Finding the right lattice parameter a among crystals of the CsCl type

To find which of 8 crystals of the CsCl type reached a lattice parameter a of 3.1800 Å, within 0.0100 Å, candidates were calculated singly with r2SCAN-L in VASP. Each candidate's mean atomic mass was already available and is listed below.

\begin{tabular}{lr}
\hline
candidate & mean atomic mass (u) \\
\hline
CdO & 64.20 \\
AgRu & 104.47 \\
NbPt & 143.99 \\
TiPt & 121.47 \\
AuPd & 151.69 \\
AlRu & 64.03 \\
GaCo & 64.33 \\
PtRu & 148.07 \\
\hline
\end{tabular}

Among crystals of the CsCl type, a higher mean atomic mass had mostly gone together with a larger lattice parameter a in earlier results. The search made use of this.

The search began with NbPt, which gave 3.2470 Å.

With the result too high, the next pick was TiPt, whose mean atomic mass was lower at 121.47 u. It gave 3.1736 Å.

This crystal met the target, and the search ended there.